**Search over the biaxial strain in the (001) plane for a target band gap of Mg2ZnCd4HgTe8 (Imm2)**

The aim of this part was to find the biaxial strain in the (001) plane at which the band gap of Mg2ZnCd4HgTe8 (Imm2) reached 0.610 eV, within 0.001 eV. To answer this, calculations were run with PBE in VASP. Calculations could be done only for the settings -1, 0, +1 and +2 %, and no values between or beyond these were available.

The search began at +1 %, with a result of 0.542 eV. The value was below the target. Since one run could not show the direction, a second run was made at 0 %, which gave 0.610 eV. This was within the tolerance of the target, so the search ended.